# Finding the biaxial strain in the (0001) plane that gives Ti (hcp) the volume per atom we want

You wanted to know at which biaxial strain in the (0001) plane Ti (hcp) has a volume per atom of 17.249 Å³, to within 0.020 Å³. I ran SevenNet-0 in SevenNet at several settings to find out. Runs are possible at -2.4, -1.6, -0.8 and 0 % and at no setting in between.

First I tried 0 % and got 17.409 Å³. With the current value too high, and given that stretching a crystal usually gives it more volume, the sensible next step was −1.6 %. It produced 17.299 Å³.

Drawing a straight line through the last two results puts the target near −2.33 %, so I went to the closest setting, −2.4 %, and got 17.221 Å³. Neither of the adjacent settings −2.4 % and −1.6 % gets within the tolerance, although 17.249 Å³ lies between what they give. The best of them is −2.4 %, with 17.221 Å³. By linear interpolation the target would be reached at about −2.11 %, which is not one of the available settings.

All of the runs above are collected here in the order I ran them.

| strain (%) | volume per atom (Å³) |
|---|---|
| 0 | 17.409 |
| −1.6 | 17.299 |
| −2.4 | 17.221 |